**Looking through films that contain sulfur for a target value of ionisation energy**

Target: an ionisation energy of 6.368 eV, within 0.070 eV, for one of 12 films that contain sulfur. Calculations are done one at a time with PBEsol in GPAW.

Each candidate already has a calculated mean nearest-neighbour distance. These are:

| candidate | crystal structure | film | mean nearest-neighbour distance (Å) |
|---|---|---|---|
| Al3GaS6(010) | Cm | 3.6 Å | 2.2216 |
| SnS2(110) | I-42d | 9.7 Å | 2.3543 |
| Ge5Te3S2(010) | Cm | 4.0 Å | 2.5312 |
| Na2SO4(010) | Fddd | 4.9 Å | 1.7343 |
| MgCd2S3(100) | Pmn2_1 | 8.2 Å | 2.4312 |
| Ge2TeS(010) | Cm | 17.9 Å | 2.5417 |
| CdS(110) | zinc blende | 12.5 Å | 2.4777 |
| Pb3Se2S(11-20) | P-3m1 | 8.5 Å | 2.7837 |
| AgBiS2(11-20) | R-3m | 6.2 Å | 2.4332 |
| Cd3Se2S(010) | Imm2 | 6.4 Å | 2.5332 |
| AlGaS3(100) | C2/m | 22.7 Å | 2.2917 |
| Li2S(110) | antifluorite | 6.1 Å | 2.4057 |

Earlier results for films that contain sulfur show that those with a larger mean nearest-neighbour distance mostly have a lower ionisation energy. This guides the choice.

First candidate: AlGaS3(100), with an ionisation energy of 6.162 eV. The result lies below the target. The next candidate therefore has a smaller mean nearest-neighbour distance: Al3GaS6(010), at 2.2216 Å, which gives 5.624 eV. Al3GaS6(010) does not fit the trend and moves the value away from the target. The mean nearest-neighbour distance cannot be the whole story. To bring the value up, Na2SO4(010) is chosen (mean nearest-neighbour distance 1.7343 Å, smaller). Result: 6.403 eV. Match found. The search ends with this crystal.